The goal was to find, among 9 point defects in crystals that contain bismuth, a crystal with a change in volume per atom of 5.8 %, give or take 0.1 %. Candidates were calculated one by one with PBE+D3(BJ) in GPAW 26.7.0.

The distance to the site's neighbours of the candidates had been calculated before, and the values appear in the table below.

| candidate | crystal structure | defect | mean distance to neighbours (Å) |
|---|---|---|---|
| BiSI | Pnma | Se-doped, cell of 24 atoms | 2.81 |
| YBi2SbS6 | Cm | 16.7% Br | 3.21 |
| BiSbTe2Se | Pm | 25% P | 2.71 |
| In2BiF | P4/nmm | 12.5% Se | 2.90 |
| Bi3TeSe2 | P-3m1 | 8.33% P | 2.74 |
| BiSe | P-3m1 | Cl-doped, cell of 36 atoms | 2.96 |
| BiF5 | I4/m | Ir-doped, cell of 24 atoms | 1.90 |
| Bi2TeSe2 | R-3m | 14.3% As | 3.04 |
| Bi4Se3 | R-3m | Te-doped, +0.8% biaxial strain in the (0001) plane, cell of 28 atoms | 3.17 |

The choice of candidates drew on a pattern seen earlier in point defects in crystals that contain bismuth: where the distance to the site's neighbours was larger, the change in volume per atom was mostly larger as well.

The first candidate was BiSbTe2Se with 25% P, with a change in volume per atom of −7.0 %. Too low, and the search moved to a larger distance to the site's neighbours, choosing YBi2SbS6 with 16.7% Br (3.21 Å), which gave 5.8 %. That was close enough to 5.8 %, so this crystal was the one the search had been looking for. It took two runs.